Calculations with PBEsol+D3 in SIESTA were made, one candidate at a time, to find which of 11 crystals of space group I-4 reached a volume per atom of 32.62 Å³, within 0.30 Å³.

The following table lists the known mean atomic mass of each candidate.

| candidate | mean atomic mass (u) |
|---|---|
| AlGaCu2Te4 | 92 |
| GeSnTe4 | 117 |
| ZnAl2Se4 | 62 |
| ZnCdSi2As4 | 67 |
| In2HgSe4 | 107 |
| Ga5Sb4P | 87 |
| AlGaCu2S4 | 44 |
| Zn2GeSnAs4 | 78 |
| MgCdGe2P4 | 51 |
| AlIn4SbAs4 | 91 |
| GaAg2BSe4 | 77 |

Earlier results for crystals of space group I-4 showed that those with a higher mean atomic mass mostly had a larger volume per atom, and this guided the choice of candidates.

Starting with AlGaCu2Te4, the volume per atom was found to be 26.78 Å³.

The result was too low. A candidate with a higher mean atomic mass was therefore chosen, GeSnTe4 at 117 u, and it gave 32.72 Å³.

This crystal therefore matched the target of 32.62 Å³, and the search was complete after two runs.